### The electron affinity of single layers: selection of a crystal with the wanted value

The electron affinity is calculated with HSEsol in VASP 6.6.1 for one candidate at a time, until one of 12 single layers gives 3.64 eV within 0.10 eV. Relaxation of the crystal structures had been carried out with PBEsol in advance. Values of band gap already calculated for the candidates are collected in the following table.

```
candidate	band gap (eV)
PtS2	2.614
MgCl2	7.437
GeSn3TeSe4S3	0.920
Y2MgH8	3.895
PtSnSe2S2	1.531
Cu2WS4	2.578
CaCdCl4	5.559
W3Te2S4	2.084
BN	5.765
CrI3	2.116
BAs	1.163
WO2	2.055
```

The choice is guided by a trend seen in earlier results for single layers: as the band gap rises, the electron affinity mostly falls. First, WO2 is calculated. Its electron affinity is 5.01 eV. Too high. A larger band gap is chosen next, that of Y2MgH8 (3.895 eV), which yields 3.68 eV. The crystal sought is thus identified after two runs.